**A search among films that contain strontium for a given surface energy**

We searched among 15 films that contain strontium for one with a surface energy of 0.786 J/m², within 0.040 J/m², calculating the surface energy with PET-OMAD-S in UPET for one candidate at a time. For each candidate, the mean nearest-neighbour distance obtained in earlier calculations is given in the table below.

| candidate | crystal structure | film | mean nearest-neighbour distance (Å) |
|---|---|---|---|
| SrTe(110) | rock salt | 7.0 Å | 3.2547 |
| SrB6(311) | Pm-3m | 6.3 Å | 1.8443 |
| SrSi2(001) | P4_132 | 9.8 Å | 2.6399 |
| SrAu2As2(100) | P4/nmm | 4.5 Å | 2.6466 |
| SrCl2(010) | Pnnm | 10.0 Å | 2.8186 |
| Sr2HfO4(010) | Pbam | 10.3 Å | 2.1595 |
| SrPt2Si(11-20) | P6_222 | 7.2 Å | 2.4821 |
| SrCuP(11-20) | P6_3/mmc | 6.2 Å | 2.4952 |
| SrS(001) | rock salt | 12.0 Å | 2.9490 |
| SrMg(110) | CsCl type | 17.8 Å | 3.4941 |
| BaSrZr2O6(100) | I-42m | 8.8 Å | 2.1303 |
| SrScSi2Sn2(010) | Amm2 | 8.5 Å | 2.8296 |
| SrAl2InSb(11-20) | P3m1 | 9.0 Å | 2.8578 |
| SrCaTi2O6(100) | I-42m | 5.4 Å | 1.9439 |
| SrCu2Sb2(100) | P4/nmm | 9.0 Å | 2.7011 |

For films that contain strontium, a larger mean nearest-neighbour distance has mostly been found alongside a lower surface energy in earlier results, which informed the order in which candidates were examined.

1. For the first candidate, BaSrZr2O6(100), we obtain a surface energy of 1.179 J/m².
2. As the value lies above the target, the search continued with SrCuP(11-20), which has a larger mean nearest-neighbour distance of 2.4952 Å and gives 1.061 J/m².
3. Going by a linear estimate through the last two results, the target lies at a mean nearest-neighbour distance near 3.3456 Å. Among the remaining crystals, SrTe(110) is closest with 3.2547 Å, and it gives 0.644 J/m².
4. A straight line through the last two results puts the target at a mean nearest-neighbour distance of about 2.9961 Å. Of the candidates left, SrS(001) comes nearest, with 2.9490 Å. It gives 0.424 J/m².
5. Unexpectedly in light of the rule of thumb, SrS(001) brings the value further from the target, implying that more than the mean nearest-neighbour distance is involved. We then continued the search. As the value lies below the target, the search continued with SrSi2(001), which has a smaller mean nearest-neighbour distance of 2.6399 Å and gives 0.808 J/m².

This candidate is accordingly the crystal in question, which brought the search to an end.